# Point defects in crystals that contain lanthanum selected by their change in volume per atom

One by one, 8 point defects in crystals that contain lanthanum are calculated with SCAN in VASP, with the goal of finding a change in volume per atom of -1.465 % within 0.200 %. Each candidate's distance to the site's neighbours is known from earlier calculations. These values are shown below.

```
candidate  crystal structure                      defect  mean distance to neighbours (Å)
LaFe4P12                Im-3                      25% Ru                             2.34
LaRu2P2               I4/mmm  Cu-doped, cell of 25 atoms                             2.38
LaYAl4                 F-43m  Zr-doped, cell of 24 atoms                             3.26
LaAsTe                  Pnma                      25% Se                             2.54
LaCo2P2               I4/mmm                      25% Cl                             2.49
LaRh2B2C              I4/mmm  Lu-doped, cell of 30 atoms                             2.59
KLaTi2O6              P4/mmm                     4.17% N                             1.96
LaPt5                 P6/mmm                      10% Cu                             2.60
```

For point defects in crystals that contain lanthanum, earlier results indicate that the change in volume per atom is mostly smaller where the distance to the site's neighbours is larger. This relation helps in choosing which candidate to try.

We begin with LaCo2P2 with 25% Cl, for which the calculation gives 2.453 %. Being above the target, this result leads us to Zr-doped LaYAl4, which has a larger distance to the site's neighbours of 3.26 Å. The calculation returns -3.059 %. This is too low, so a crystal with a smaller distance to the site's neighbours is chosen next: LaPt5 with 10% Cu, with a distance to the site's neighbours of 2.60 Å. It gives -1.556 %. Since this result falls within the tolerance, this is the crystal that was sought, found after three runs.